Target lattice thermal conductivity at 300 K of BaMg2Sb2 (P-3m1): determination of the biaxial strain in the (0001) plane

Target: a lattice thermal conductivity at 300 K of 5.58 W/(m K) for BaMg2Sb2 (P-3m1), within 0.04 W/(m K), set by biaxial strain in the (0001) plane. Runs use PBEsol in VASP. The accessible settings are limited to -1.6, -0.8, 0, +0.8 and +1.6 %.

First run: 0 %, with 6.23 W/(m K).

Too high. One run gives no direction, so a second is made at +1.6 %: 5.61 W/(m K). The target 5.58 W/(m K) is met within the tolerance, which ends the search after two runs.